**Share of S replaced by Se and the lattice parameter c of LiS (P6_3/mmc): locating a target value**

Exercise: at which share of S replaced by Se does the lattice parameter c of LiS (P6_3/mmc) reach 9.579 Å, within 0.030 Å? We answer this with calculations using PBEsol in VASP 6.6.1. Calculations are available only at 0, 25, 50, 75 and 100 %.

We start at 75 %. The result is 9.879 Å. We are too high, but one run cannot show the way. The next run is at 100 %. It gives 10.026 Å.

Fit a straight line to the last two points. The target falls at about 24 %. So the next run is at 25 %. It gives 9.576 Å. The target of 9.579 Å is reached within the tolerance. The search ends after three runs.